Which of 13 crystals of 5 elements has a band gap of 1.15 eV, within 0.09 eV? I calculated the band gap with LDA in GPAW 26.7.0, one candidate at a time. The structures themselves come from an earlier relaxation with PBEsol. I started from the known mean atomic mass of each candidate:

| candidate | mean atomic mass (u) |
|---|---|
| Ba4ZrHfTi2O12 (I4/mmm) | 55.3 |
| ScTaNbAlO8 (P2) | 39.5 |
| YScAlInN4 (Pmm2) | 41.5 |
| Sc3AlGaInN6 (Cm) | 35.9 |
| ScAlGaInS6 (Cm) | 44.9 |
| Ti2NiPtSi2Ge2 (Pm) | 68.9 |
| BaSrNiMoO6 (F-43m) | 47.6 |
| TiTaCo2Rh2Ru2 (Pmmm) | 94.3 |
| YAl2Ga4InN8 (Pm) | 40.5 |
| Ni2PtIrSi2Ge2 (Pm) | 88.3 |
| TaW2MoSi6Ge2 (I4mm) | 79.9 |
| Zn2Hg4Te3Se2S (Pm) | 125.5 |
| Zr2Hf2TiAlN6 (C2) | 58.2 |

Earlier results offer a useful hint for crystals of 5 elements. Those with a higher mean atomic mass mostly have a smaller band gap, so I chose with that in mind.

I started with TiTaCo2Rh2Ru2, which gives 0.00 eV. Since the value is too low, I chose Zr2Hf2TiAlN6, with a mean atomic mass of 58.2 u, which is lower. The result is 0.00 eV. The result is below the target, so I picked Sc3AlGaInN6, whose mean atomic mass is lower at 35.9 u. It gives 1.23 eV. That meets the target of 1.15 eV, so this crystal is the one.